### Tuning the minimum direct gap of Al2BN3 (single layer) by biaxial strain in its plane

The aim is to find the biaxial strain in its plane that brings the minimum direct gap of Al2BN3 (single layer) to 3.23 eV, to within 0.01 eV. Calculations use PBEsol in GPAW. Runs can only be done at -2, -1, 0, +1 and +2 %.

A first run at 0 % returns 3.30 eV. Too high so far. To find the right direction, a second run at +2 % is made, giving 3.15 eV. The linear estimate from the last two runs is about +0.9 %. At +1 %, the nearest setting available, the result is 3.23 eV. Since this falls within the tolerance, no further run is needed.

For reference, all runs appear in the following table in order of execution.

| strain (%) | minimum direct gap (eV) |
|---|---|
| 0 | 3.30 |
| 2 | 3.15 |
| 1 | 3.23 |